**How I found the pressure for a chosen lattice parameter c in Mg2Cd4Te3Se3 (P3m1)**

I searched for the pressure at which the lattice parameter c of Mg2Cd4Te3Se3 (P3m1) comes to 21.04 Å, with a tolerance of 0.07 Å, running PBEsol in Quantum ESPRESSO. Keep in mind that I can only compute at 0, 1.5, 3 and 6 GPa.

My first run was at 0 GPa, which gives 21.67 Å. The result so far is too high, and pressure usually shortens the lattice parameters. That points to 3 GPa, and the run there gave 21.25 Å. That step went the right way but not far enough, so I went further, to 6 GPa. It gives 20.92 Å. Neither 3 GPa nor 6 GPa is within the tolerance, although 21.04 Å lies between their results and there is no setting in between. 6 GPa is the closest, giving 20.92 Å. Linear interpolation gives about 4.9 GPa for the target.